**Screening crystals that contain scandium by bulk modulus**

We have 16 crystals that contain scandium. We want one with a bulk modulus of 155.9 GPa, give or take 6.0 GPa. Each candidate is calculated in turn with PET-OMat-S in UPET. Earlier calculations give the mean nearest-neighbour distance of each candidate. The table lists these values.

```
candidate            mean nearest-neighbour distance (Å)
ScInN2 (Amm2)                                     2.2695
ScGaInN3 (Cm)                                     2.0322
YScN2 (I4_1/amd)                                  2.2956
Sc4GaN5 (R-3m)                                    2.2300
ScTaGa2 (Pmn2_1)                                  2.6128
Sc3MoN (Pm-3m)                                    2.3806
YSc4N5 (C2/m)                                     2.2403
Sc2Nb2AgAu (Cm)                                   2.9679
Sc2GaFe3 (P6_3/mmc)                               2.5898
SmScIr4 (F-43m)                                   2.8119
ScAlN2 (P3m1)                                     1.9534
Sc7V (P-6m2)                                      3.0783
ScTiN2 (P4mm)                                     2.1416
Y2ScIn5N8 (Pm)                                    2.3276
Ba4Y2ScAlSe10 (Cm)                                2.7748
YScAlN3 (C2/m)                                    2.1611
```

For crystals that contain scandium, mean nearest-neighbour distance and bulk modulus tend to move in opposite directions. A larger mean nearest-neighbour distance mostly means a lower bulk modulus. This trend steers the search.

1. The first candidate is ScTaGa2. Its bulk modulus comes out as 114.3 GPa.
2. The result is too low. Y2ScIn5N8 has a smaller mean nearest-neighbour distance, namely 2.3276 Å. It comes out at 158.5 GPa.

That crystal meets the target of 155.9 GPa. The search ends after two runs.